Among 12 crystals that contain bismuth, we search for one with an effective hole mass of 0.95 mₑ within 0.06 mₑ. Candidates are computed one by one using rev-vdW-DF2 in VASP. The table below lists the band gap of each candidate, known from earlier calculations.

\begin{tabular}{lrr}
\hline
candidate & structure & band gap (eV) \\
\hline
InBi3S6 & R3m & 0.745 \\
GeBiSbTe4 & C2/m & 0.338 \\
Bi2S3 & C2/m & 0.508 \\
Zn3Bi2S2Cl8 & C2/m & 2.629 \\
BiSbTe2S & Cm & 0.530 \\
SnBi4Te7 & P-3m1 & 0.306 \\
AgBiNF & P3m1 & 1.099 \\
Sn3Bi6Te11Se & Cm & 0.378 \\
LiBiNF & P3m1 & 1.474 \\
Bi6Te7Se2 & C2/m & 0.306 \\
GeSnBi4Te8 & C2/m & 0.398 \\
Bi2Sb2Te3SeS2 & Cm & 0.511 \\
\hline
\end{tabular}

For crystals that contain bismuth, earlier results show that a larger band gap mostly goes with a larger effective hole mass. This trend guides the choice of the next candidate.

1. We begin with LiBiNF, obtaining 1.86 mₑ.
2. A smaller band gap is needed, and Bi2S3 (0.508 eV) is calculated next, returning 0.96 mₑ.

This crystal is the one sought, and the search ends after two runs.